# Target band gap: candidates among crystals that contain gallium

Using VASP with r2SCAN, we calculate the band gap of 9 crystals that contain gallium one by one until one comes to 1.75 eV, within 0.07 eV. The table lists the formation energy for each candidate, taken from earlier calculations.

| candidate | structure | formation energy (eV/atom) |
|---|---|---|
| ZnAlGaSe4 | I-4 | -0.8795 |
| Al4GaB3P8 | Cm | -0.3728 |
| Ga3In2As4P | R3m | -0.4082 |
| AlGaIn3Sb5 | Pm | -0.2232 |
| Ga4C | P-43m | 0.5294 |
| GaCuRe2 | P4/mmm | 0.4414 |
| Al2GaB3As6 | P3m1 | -0.0928 |
| Al3Ga2Sb4As | Cm | -0.2867 |
| GaB5Sb6 | Cm | 0.3280 |

Earlier results for crystals that contain gallium show that those with a higher formation energy mostly have a smaller band gap. This guides the choice of candidates.

First, GaB5Sb6: the result is 0.35 eV. Too low. The next choice is Ga3In2As4P, whose formation energy of -0.4082 eV/atom is lower, and its result is 0.38 eV. Since the value is below the target, we turn to ZnAlGaSe4, with a lower formation energy of -0.8795 eV/atom. It returns 2.53 eV. The search ends without a match. From the results so far and the rule that guided the search, the wanted crystal should have a formation energy between -0.8795 eV/atom and -0.4082 eV/atom, but none of the untried candidates lies in that range. The closest result was that of ZnAlGaSe4, at 2.53 eV.